**Finding the number of layers at which WMoO4 (Cm) has a given ionisation energy**

The task is to find the number of layers at which WMoO4 (Cm) has an ionisation energy of 6.34 eV. A deviation of 0.02 eV is allowed. Each run is a calculation with PBE, done in CP2K 2026.2. All structures were first relaxed. This was done with PBE+D3(BJ). The runs can be done at 1, 2, 3 and 5 layers. No other settings are possible.

At 2 layers, the first calculation gives 6.45 eV.

We are too high, but one run cannot show the way. The next run is at 5 layers. It gives 6.33 eV.

This is within the tolerance, so the search ends.